To find which of 9 crystals of space group I4_1/amd reaches an effective hole mass of 5.2 mₑ within 0.2 mₑ, the candidates are calculated one after another with CP2K 2026.2 at the PBE level.

Previous calculations have established the minimum direct gap for each candidate, and the table that follows gathers these results.

```
candidate  minimum direct gap (eV)
CaCu2O2                        1.5
YAlN2                          1.1
YInN2                          1.3
HfTiSe4                        0.8
LuVO4                          2.9
TiO2                           2.4
CsReSe4                        0.7
YGaN2                          1.7
YTaO4                          4.4
```

Among crystals of space group I4_1/amd, earlier results indicate that a larger minimum direct gap mostly goes together with a larger effective hole mass, which served as a guide in selecting the next candidate. The first calculation, for TiO2, returns 1.5 mₑ. As the result falls short of the target, the search turns to a crystal with a larger minimum direct gap, namely YTaO4 (4.4 eV), and obtains 5.1 mₑ. This value matches the target of 5.2 mₑ within the tolerance, so this crystal is the one sought.